We looked for a crystal among 8 crystals of space group C2 that contain tin whose band gap is 0.645 eV, with a tolerance of 0.080 eV. Each candidate was calculated in turn with PBE in CP2K.

Earlier calculations give us the mean nearest-neighbour distance of each candidate, listed in the following table.

\begin{tabular}{lr}
\hline
candidate & mean nearest-neighbour distance (Å) \\
\hline
Si5Ge6Sn & 2.4465 \\
Si11Sn & 2.3813 \\
Sn2CO6 & 1.6604 \\
Si4Sn & 2.4202 \\
SiGeSn2O8 & 1.7547 \\
SiGe2SnO8 & 1.7344 \\
SiSn2CO8 & 1.6034 \\
SiSn2PbO8 & 1.9154 \\
\hline
\end{tabular}

Our choice was guided by earlier results for crystals of space group C2 that contain tin, where those with a larger mean nearest-neighbour distance mostly have a smaller band gap. For SiSn2CO8, our first candidate, we get a band gap of 2.389 eV. This is too high, so next we tried a crystal with a larger mean nearest-neighbour distance: Si4Sn, whose mean nearest-neighbour distance is 2.4202 Å. It gives 0.659 eV. Since this is within the tolerance of the target, we can stop here.